For Si3Ge3Sn2 (P3m1), we look for the pressure at which the mean nearest-neighbour distance comes to 2.4523 Å, allowing 0.0040 Å either way. We use PET-OMAD-S in UPET for each calculation. Only the settings 0, 2, 4 and 8 GPa can be used for the runs, so we have to pick from this list.

We start at 0 GPa and get 2.4731 Å.

Our result is too high, so we need to move the setting. We know that pressure usually brings the atoms closer together. That points us to 2 GPa, which gives 2.4503 Å. This falls within the tolerance, so the search is finished.